The task is to find, among 12 crystals that contain indium, a crystal with a shear modulus of 15.98 GPa, within 3.00 GPa. We calculate the shear modulus for one candidate after another, with SevenNet-l3i5+D3(BJ) in SevenNet.

Earlier calculations provide the mean nearest-neighbour distance of every candidate, which we collect here.

| candidate | mean nearest-neighbour distance (Å) |
|---|---|
| YAl2InO6 (Imm2) | 1.9520 |
| AlIn3Sb2P2 (R3m) | 2.6117 |
| ScIn3O6 (R3) | 2.1149 |
| GaInS2 (R3m) | 2.4348 |
| In2Cu2Se3S (C2) | 2.3802 |
| NbInGe2O8 (I-4m2) | 1.8200 |
| In4Se3S (P3m1) | 2.6254 |
| Al3In2As5 (C2) | 2.4970 |
| Y2GaInN4 (P-42m) | 2.0941 |
| AlInPO5 (P1) | 1.6873 |
| ScInN2 (C2/m) | 2.2758 |
| GaIn3Se3S (Pm) | 2.5336 |

To choose among the candidates, we use a trend seen in earlier results for crystals that contain indium: those with a larger mean nearest-neighbour distance mostly show a lower shear modulus.

1. The first candidate is AlInPO5, and its shear modulus comes out as 40.69 GPa.
2. Since the value is too high, the next candidate should have a larger mean nearest-neighbour distance. We take NbInGe2O8, with 1.8200 Å, which gives 68.97 GPa.
3. With NbInGe2O8, the value moved away from the target rather than towards it. The mean nearest-neighbour distance alone does not settle the question, so the search continues. We are above the target, and a crystal with a larger mean nearest-neighbour distance comes next: In2Cu2Se3S, at 2.3802 Å. Its result is 17.68 GPa.

With this, the target of 15.98 GPa is met, and the search among the crystals ends.